### Dependence of the volume per atom of KLaZrTiO6 (I-4) on biaxial strain in the (001) plane

Sought: the biaxial strain in the (001) plane that gives KLaZrTiO6 (I-4) a volume per atom of 12.733 Å³ ± 0.050 Å³. Method: PET-MAD-S 1.6. Program: UPET 0.3.1. Calculations are available only at -1.5, 0, +1.5 and +3 %.

At 0 %, the calculation yields 12.825 Å³. The result is too high. The next setting, -1.5 %, was taken on the side indicated by the fact that stretching a crystal usually gives it more volume. It gave 12.588 Å³. The search ends without a match. Settings -1.5 % and 0 % are neighbours and their results enclose 12.733 Å³, yet both fall outside the tolerance. Closest: 0 %, 12.825 Å³. Interpolated setting for the target: about -0.6 %.